BaLa3Sb3S (P-6m2): mean nearest-neighbour distance as a function of pressure

For BaLa3Sb3S (P-6m2), the pressure was sought at which the mean nearest-neighbour distance equalled 2.9445 Å to within 0.0060 Å. The mean nearest-neighbour distance was calculated with PBE using VASP 6.6.1. No settings other than 0, 1.5, 3 and 6 GPa could be used for the runs.

At 0 GPa, the initial calculation yielded 3.0598 Å.
The current value was too high, and because pressure usually brings the atoms closer together, the search turned to the side this implied. At 1.5 GPa the result was 3.0235 Å.
A straight line through the last two results reached the target at about 4.8 GPa. The nearest available setting was 6 GPa, which gave 2.9407 Å.
The value was within the tolerance, so the search concluded after three runs.